### Tuning the strain normal to the plane of BP (wurtzite) by biaxial strain in the (0001) plane

We search for the biaxial strain in the (0001) plane that brings the strain normal to the plane of BP (wurtzite) to 0.299 %, with a tolerance of 0.020 %. Each run uses PET-OMat-S+D3(BJ) in UPET. The choice of settings is limited to -2, -1, +1 and +2 %.

The search begins at +1 %, with a result of -0.084 %. The value so far is too low. Since a crystal that is stretched in a plane usually gets thinner across it, the next run uses -1 %. It gives 0.142 %.

Fitting a straight line to the last two results puts the target near -2.4 %. The run at -2 %, the nearest setting, gives 0.310 %. This falls within the tolerance. The search is complete after three runs.